At which biaxial strain in the (010) plane does the volume per atom of HfGeO4 (Cmmm) come to 10.772 Å³, within 0.020 Å³? Calculations with PBEsol in VASP 6.6.1 are used to answer this. Runs can be performed at -2.4, -1.6, -0.8 and 0 %, and at no other setting.

At 0 %, the first run yields 10.924 Å³.

It is known that stretching a crystal usually gives it more volume. As the value was too high, the search moved to −1.6 %, and the result was 10.611 Å³.

A straight line through the last two runs reaches the target at about −0.78 %. The nearest available setting is −0.8 %, which gives 10.766 Å³.

The result agrees with the target of 10.772 Å³ within the tolerance, so no further runs were made.